Finding the pressure that gives TaNbN2 (Pmmn) a chosen lattice parameter a

Using r2SCAN+rVV10 in VASP 6.6.1, we look for the pressure that brings the lattice parameter a of TaNbN2 (Pmmn) to 3.062 Å, within 0.001 Å. The runs are restricted to 0, 2.5, 5 and 10 GPa. No other settings can be used.

At 0 GPa, the first value obtained is 3.077 Å.

So far the result is too high, and we know that pressure usually shortens the lattice parameters. That points to 5 GPa as the next setting. It gives 3.062 Å. That is close enough to the target of 3.062 Å, and the search stops after two runs.